Goal: the strain along [0001] under uniaxial stress at which PtIr6 (R-3m) has a volume per atom of 14.70 Å³, within 0.01 Å³. Calculations with PET-OMat-S in UPET. Only -0.5, 0, +0.5 and +1 % are available as settings.

At 0 % the result is 14.66 Å³. So far the value is too low. It is known that stretching a crystal usually gives it more volume, so the next run uses +1 % and gives 14.74 Å³. By a linear estimate the target lies at about +0.50 %. Next run at +0.5 %, the nearest setting: 14.70 Å³. That meets the target of 14.70 Å³ within tolerance after three runs. Search complete.